### Finding a crystal with a given mean nearest-neighbour distance among crystals that contain cobalt

We look for a crystal with a mean nearest-neighbour distance of 2.5451 Å, within 0.0200 Å, among 11 crystals that contain cobalt. Each candidate is calculated separately with CHGNet 0.3.0, using the chgnet package. Each candidate's mean atomic mass, which is already available, is given in the table below.

| candidate | mean atomic mass (u) |
|---|---|
| CoPtSeO (R3m) | 87 |
| CoRh (P4/mmm) | 81 |
| CoNiIrSi6 (Imm2) | 53 |
| SrCo2As2 (I4/mmm) | 71 |
| CaCoCO2 (P4/mmm) | 29 |
| ZrTiCoNiO6 (R3) | 35 |
| Co3Ni3PtW (P-4m2) | 91 |
| Co3Ni4Pd8Pt (R3m) | 91 |
| MnCoB4 (Pmm2) | 26 |
| AlCo (R-3m) | 43 |
| Li4FeCo3O8 (R-3m) | 24 |

Earlier results for crystals that contain cobalt show that those with a higher mean atomic mass mostly have a larger mean nearest-neighbour distance. This trend guides the choice of the next candidate. The first candidate is MnCoB4, and its mean nearest-neighbour distance comes out as 1.8558 Å. To raise the value toward the target, we move to a higher mean atomic mass with Co3Ni3PtW, whose mean atomic mass is 91 u. Its result is 2.5313 Å. The result falls within the tolerance, so this crystal is the one sought, found after two runs.